This search looks for the biaxial strain in the (001) plane that gives TiAl3 (I4/mmm) a c-axis product of resistivity and mean free path of 14.830 ×10⁻¹⁶ Ω m², within 0.030 ×10⁻¹⁶ Ω m². All runs use PBEsol in the unnamed plane-wave code. Only a fixed set of settings is available for runs, namely -0.75, 0, +0.75 and +1.5 %.

Our first run is at 0 %, with a result of 14.891 ×10⁻¹⁶ Ω m². The value is too high, but one run does not show the direction. We try -0.75 % next and get 15.109 ×10⁻¹⁶ Ω m². Moving the other way, the run at +1.5 % gives 14.590 ×10⁻¹⁶ Ω m². From a straight line through the last two points, the target should be at roughly +0.46 %. At +0.75 %, the nearest setting, we get 14.814 ×10⁻¹⁶ Ω m². With 14.814 ×10⁻¹⁶ Ω m² at +0.75 %, we are within range of 14.830 ×10⁻¹⁶ Ω m². The search needed four runs.